Calculations at the PET-OMAD-S level with UPET were used to find the pressure for which the lattice parameter a of Si2N2O (Cmc2_1) equals 8.54 Å to within 0.02 Å. Runs can be performed only at the settings 0, 5, 10 and 15 GPa, and no intermediate values are accessible.

At 0 GPa, a value of 8.92 Å was obtained.

The value obtained so far was too high. Since pressure usually shortens the lattice parameters, the search moved to 5 GPa, which gave 8.80 Å.

From a straight line through the two most recent points, the target is expected at about 15.8 GPa. The run at 15 GPa, the nearest available setting, yielded 8.55 Å.

The target of 8.54 Å is thus met within the tolerance, and the search was concluded after three runs.